## W2SeS3 (P3m1): finding the pressure that gives the wanted minimum optical phonon frequency

Goal for W2SeS3 (P3m1): find the pressure that gives a minimum optical phonon frequency of 33.8 cm⁻¹, to within 0.6 cm⁻¹. Runs are done in VASP 6.6.1 at the PBE+D3(BJ) level. The available settings are 0, 1.5, 3 and 4.5 GPa, and no others can be run.

At 4.5 GPa the result is 40.3 cm⁻¹.

First run used the outermost setting, and the value was too high. That leaves settings on one side only. Next: 1.5 GPa, which gives 33.5 cm⁻¹.

This meets the target of 33.8 cm⁻¹. Search ends.